The question is which strain along [001] under uniaxial stress brings the band gap of HfO2 (P4_2/nmc) to 4.776 eV, within 0.010 eV. Each run uses PBEsol in CP2K 2026.2. Available settings for runs: -1.5, 0, +1.5 and +3 %, and none in between.

Starting at +3 % gives 4.818 eV. The first run used the extreme setting and gave a value that is too high, so only settings on one side remain. The next is +1.5 %, which gives 4.769 eV. This is within tolerance of the target, 4.776 eV, and the search ends after two runs. Interpolation between the runs gives about +1.71 % for exactly 4.776 eV.